Calculations with PBEsol in VASP are performed on one candidate at a time to find which of 13 crystals that contain sodium has a transverse speed of sound of 2.63 km/s, within 0.10 km/s. The volume per atom of each candidate, known from earlier calculations, is listed in the following table.

| candidate | structure | volume per atom (Å³) |
|---|---|---|
| NaCl | rock salt | 21.880 |
| NaHg2 | P6/mmm | 23.352 |
| NaLiHgTe2 | P-4m2 | 30.139 |
| NaLi2Y3S6 | C2/m | 20.497 |
| Na2CdPb | F-43m | 24.829 |
| Na2LiCo3O6 | C2/m | 8.886 |
| NaZnP | P4/nmm | 18.328 |
| NaLi2P | Heusler | 14.929 |
| Na3P2NO6 | Imm2 | 14.739 |
| K3NaMg4Sb4 | I4mm | 30.371 |
| BaNaNb2O6 | P4/mmm | 12.912 |
| KNaAl2Te4 | I422 | 29.639 |
| Na3LiBr4 | Pm-3m | 24.698 |

In earlier results for crystals that contain sodium, crystals with a larger volume per atom were mostly found to have a lower transverse speed of sound, and this was taken into account in choosing the next candidate.

The search is begun with Na3LiBr4, giving 1.99 km/s. The result lies below the target. Accordingly, NaLi2Y3S6, whose volume per atom of 20.497 Å³ is smaller, is calculated next and gives 3.10 km/s. A linear estimate from the two most recent results suggests a volume per atom of roughly 22.276 Å³. The closest candidate left is NaCl, at 21.880 Å³, which yields 2.65 km/s. This crystal is therefore the one that was sought, and the search was concluded after three runs.